Target: a lattice parameter a of 4.0159 Å (tolerance 0.0030 Å) for Si2Ge3Sn (P3m1), adjusted through the pressure. Method: PET-MAD-S 1.6, UPET 0.3.1. Within this data set, the setting takes the values 0, 1, 2 and 3 GPa only.

A first run was made at 1 GPa. It gives 4.0327 Å. The result is too high. The side of the next step is fixed by the fact that pressure usually shortens the lattice parameters, and the run at 3 GPa gave 3.9959 Å. From a straight line through the previous two runs, the target is expected at about 1.9 GPa. The next run was therefore made at 2 GPa and gives 4.0138 Å. This meets the target within the tolerance, so the search terminates.

Table of all runs, in order of execution:

| pressure (GPa) | a (Å) |
|---|---|
| 1 | 4.0327 |
| 3 | 3.9959 |
| 2 | 4.0138 |